### Solution sheet: biaxial strain in the (10-10) plane and the mean nearest-neighbour distance of MgZn5O6 (P3m1)

We look for the biaxial strain in the (10-10) plane that brings the mean nearest-neighbour distance of MgZn5O6 (P3m1) to 2.0085 Å. A deviation of 0.0007 Å is allowed. The method is PBE, in VASP. Runs are possible only at -0.8, 0, +0.8 and +1.6 %.

The calculation at 0 % comes first. It gives 2.0001 Å. So far the value is too low. Since stretching a crystal usually moves its atoms apart, we move to +1.6 %. The result is 2.0085 Å. That is close enough. The search took two runs.